### Data on crystals of three elements: selection by transverse speed of sound

A crystal with a transverse speed of sound of 3.00 km/s, to within 0.06 km/s, is to be found among 12 crystals of three elements. Each candidate is calculated in turn with PET-OMAD-S in UPET 0.3.1.

Earlier calculations provide the volume per atom of every candidate. The values are shown below.

| candidate | volume per atom (Å³) |
|---|---|
| Hf2Nb3N5 (R-3m) | 10.82 |
| Nb6CN5 (C2/m) | 10.65 |
| Ti6ZnSn (P-6m2) | 16.56 |
| YRu2Ge2 (I4/mmm) | 17.28 |
| TiAlPd2 (Heusler) | 14.74 |
| HfTa2C3 (Immm) | 11.30 |
| Zr4As3N (Pm-3m) | 17.98 |
| CdNi3C (Pm-3m) | 11.03 |
| MgScAg2 (Heusler) | 18.40 |
| TaFeSb (half-Heusler) | 17.02 |
| SrZn3Cu2 (P6/mmm) | 16.67 |
| NbAl2Ru3 (P-3m1) | 13.94 |

In the earlier results for crystals of three elements, the transverse speed of sound was mostly lower for crystals whose volume per atom is larger. This trend guided the order in which candidates were examined.

The first candidate is Nb6CN5, and its transverse speed of sound comes out as 4.08 km/s. Since the value is too high, a candidate with a larger volume per atom is chosen. Ti6ZnSn (16.56 Å³) gives 3.31 km/s. With the result too high, Zr4As3N is taken next, as its volume per atom of 17.98 Å³ is larger. It gives 2.97 km/s. The target 3.00 km/s is thereby met, so this crystal was taken as the one looked for.